Strain along [100] under uniaxial stress as a means to set the minimum optical phonon frequency of ThGeO4 (I4_1/amd)

The aim here is to find the strain along [100] under uniaxial stress that gives ThGeO4 (I4_1/amd) a minimum optical phonon frequency of 93.88 cm⁻¹, within 1.00 cm⁻¹. All runs use r2SCAN, in the unnamed plane-wave code. Runs are available only at -3, -2, -1 and 0 %.

The search starts at 0 %. This gives 107.33 cm⁻¹. Too high a result at the end of the range leaves only one direction open. The first run gave such a result. The next run therefore uses -2 %. It yields 93.32 cm⁻¹. That is within the tolerance, so no further run is needed.